# MgRh (CsCl type): Debye temperature against share of Rh replaced by Au

Search over share of Rh replaced by Au for MgRh (CsCl type). Goal: Debye temperature = 255.6 K within 9.0 K. Runs: PET-OMAD-S, UPET. Runs are available only at 0, 25, 50 and 100 %.

Start at 25 %. Result: 339.8 K.

High by more than the tolerance. Second point at 0 %: 399.5 K.

A line through the last two results gives about 60 %. Nearest setting is 50 %, result 260.6 K.

The result is close enough to 255.6 K. Search ends.